**A wanted surface energy for Al2AsP (Pmn2_1) by adjusting the thickness of a film with (110) faces**

Calculations with PBEsol in Quantum ESPRESSO are used to find the thickness of a film with (110) faces at which the surface energy of Al2AsP (Pmn2_1) equals 0.660 J/m² within 0.006 J/m². Runs are restricted to 3.4, 6.8, 10.2 and 13.6 Å, and the search is confined to these settings.

The search begins at 10.2 Å, with a result of 0.780 J/m². That is too high, and one run does not show which way to go, so a second run follows at 6.8 Å. It gives 0.767 J/m².

Still short of the target in the right direction, the search continues at 3.4 Å. It gives 0.663 J/m². This is within the tolerance. The search is complete after three runs.